Calculations with LDA, carried out in CP2K 2026.2 for one candidate after another, are used to find which of 8 crystals of space group Amm2 has a band gap of 3.0 eV within 0.1 eV. For the structures themselves, a prior relaxation with PBE+D3(BJ) was used. The following table gives the mean atomic mass, known already, for all candidates.

```
candidate  mean atomic mass (u)
InB7N8                       19
ScB7N8                       15
AlBP2                        25
AlBAs2                       47
ScB5P6                       24
AlB5N6                       14
AlB7N8                       13
AlBN2                        16
```

Previous results for crystals of space group Amm2 indicate that a higher mean atomic mass mostly comes with a smaller band gap. Candidates are chosen with this in mind.

The search starts with AlBN2. Its band gap is 2.3 eV. Below the target as it is, this result calls for a crystal with a lower mean atomic mass. The choice falls on AlB5N6, with 14 u, which gives 3.0 eV. This crystal is the one sought, and the search ends after two runs.